Task: find the pressure at which CdSe (zinc blende) has a mean nearest-neighbour distance of 2.570 Å (tolerance 0.003 Å). Method: LDA+SOC, in VASP 6.6.1. Restriction: the setting is limited to 0, 1, 2, 3 and 4 GPa.

First run, at 0 GPa: 2.610 Å. The value so far is too high. Since pressure usually brings the atoms closer together, the next setting is 2 GPa, on the side this indicates. It gives 2.582 Å.

Estimate (straight line, last two runs): 2.9 GPa. Available setting closest to it: 3 GPa, with 2.570 Å. This is within the tolerance, and the search ends.